Calculations with the unnamed code at the r2SCAN level were used to find the pressure for which the mean nearest-neighbour distance of RuMoN (I-4m2) lies within 0.0004 Å of 2.0556 Å. Only a fixed set of settings could be run, namely 0, 4, 8 and 12 GPa.

The starting point was 0 GPa, where the value came out as 2.0578 Å. The last result was too high, and because pressure usually brings the atoms closer together, the following run used 8 GPa. It returned 2.0524 Å. According to a linear estimate, the target lies at about 3.3 GPa. The run at 4 GPa, as close to this as the settings allow, gave 2.0554 Å. Since this value lies within the tolerance, no further runs were needed, and the search took three runs in total.